At which pressure does the band gap of As2Se3 (C2/m) come to 0.528 eV, within 0.005 eV? This is answered with calculations using LDA in SIESTA. All structures used here had first been relaxed with HSE06+D3. The choice is limited to 0, 1.5, 3 and 4.5 GPa, because runs were possible only at these settings.

At 0 GPa, the first calculation gives 0.542 eV.

With the first run at the limit of the range and its value too high, only the settings on the far side were left to try. 1.5 GPa came next and gave 0.519 eV.

No available setting meets the target. The results for 0 GPa and 1.5 GPa enclose 0.528 eV, yet both lie outside the tolerance. Of these, 1.5 GPa comes closest with 0.519 eV. Interpolating in a straight line gives about 0.9 GPa for the setting that would match.